At which biaxial strain in the (001) plane does the strain normal to the plane of AlIn3N4 (Cm) come to 1.442 %, within 0.100 %? Calculations with PET-OMAD-S, carried out in UPET, are used to answer this. Runs are possible at -1.5, -0.75, +0.75 and +1.5 %, and at no intermediate or other setting.

Starting at +0.75 %, the calculation gives −0.706 %. It is known that a crystal that is stretched in a plane usually gets thinner across it. As the value so far is too low, the next setting lies on the side this indicates, and the run at −0.75 % gives 0.693 %. A straight line through the last two runs reaches the target at about −1.55 %. The nearest available setting is −1.5 %, which gives 1.394 %. This is within the tolerance, and the search ends here.